The task is to find, among 15 crystals that contain oxygen, one with a minimum direct gap of 5.09 eV within 0.20 eV. The minimum direct gap is calculated with G0W0@PBE in VASP 6.6.1, candidate by candidate. Relaxation of the structures was done earlier, with PBE.

The candidates and their known mean atomic masses are listed below.

| candidate | mean atomic mass (u) |
|---|---|
| LaScAl2O6 (P-3m1) | 33.38 |
| Sr2TiPbO6 (I4/m) | 52.63 |
| Y2SiGeO7 (Cm) | 35.50 |
| LiTaNbAgO6 (C2) | 48.47 |
| LiNbO3 (R3c) | 29.57 |
| Sr2TeO (R-3m) | 79.71 |
| ZrO2 (rutile) | 41.07 |
| LiTa2AgO6 (Cmmm) | 57.27 |
| LiNbO3 (R-3) | 29.57 |
| LiAlO2 (P3m1) | 16.48 |
| KLiNb2O6 (R3) | 32.78 |
| LiAlAs2O7 (C2) | 26.89 |
| CaTiO3 (Amm2) | 27.19 |
| HfSi2O6 (C2) | 36.74 |
| TaNbO5 (Pm) | 50.55 |

Among crystals that contain oxygen, a higher mean atomic mass has mostly gone with a smaller minimum direct gap in earlier results, and the choice follows this.

We start with LiNbO3 (R-3). Its minimum direct gap comes out as 5.72 eV. Since the value is too high, we pick HfSi2O6, whose mean atomic mass is higher at 36.74 u. The result is 7.61 eV. The result for HfSi2O6 moved away from the target, against the rule of thumb, so mean atomic mass is not all that counts. The search continues. Since the value is too high, we pick LiTa2AgO6, whose mean atomic mass is higher at 57.27 u. The result is 2.97 eV. The last two results, joined by a straight line, point to a mean atomic mass near 47.89 u. Among those left, LiTaNbAgO6 at 48.47 u is closest, and it gives 4.37 eV. Linear estimate from the last two results: mean atomic mass about 43.94 u. Nearest remaining: ZrO2, with 41.07 u, giving 5.08 eV. With the target, 5.09 eV, met, this is the crystal sought. The search ends after five runs.